## Screening of crystals of space group Cmcm for shear modulus

For 10 crystals of space group Cmcm, the question is which one reaches a shear modulus of 71.1 GPa within 3.0 GPa. One candidate after another is calculated with PBEsol, using the unnamed plane-wave code. Values of the volume per atom, taken from earlier calculations, are shown for every candidate in the table.

```
candidate  volume per atom (Å³)
Zr2HfAlN                 16.861
ZrPb2                    24.635
SrCuSeO                  19.714
BaZnSO                   18.866
BaMgSO                   19.840
Cs2PbO3                  22.069
BaInIO2                  25.165
Al2SiO5                   9.286
ZrSn2                    22.409
Li2CrO4                  10.642
```

Earlier results for crystals of space group Cmcm show that those with a larger volume per atom mostly have a lower shear modulus, and this guides the choice.

For the first candidate, BaInIO2, the shear modulus comes out as 16.7 GPa.

The value is below the target. Moving to a smaller volume per atom, the search turns to Zr2HfAlN (16.861 Å³), which gives 95.3 GPa.

According to a linear estimate from the last two results, the target corresponds to a volume per atom of about 19.418 Å³. The nearest remaining candidate is SrCuSeO, at 19.714 Å³, which yields 21.6 GPa.

A straight line through the last two results places the target at a volume per atom of about 17.798 Å³. Of the remaining candidates, BaZnSO comes closest (18.866 Å³), and it gives 38.9 GPa.

The search ended without a match. Based on the results gathered and the rule that guided the search, the wanted crystal was expected to have a volume per atom between 16.861 Å³ and 18.866 Å³, yet none of the untried candidates fell within that range. The closest result was that of Zr2HfAlN, at 95.3 GPa.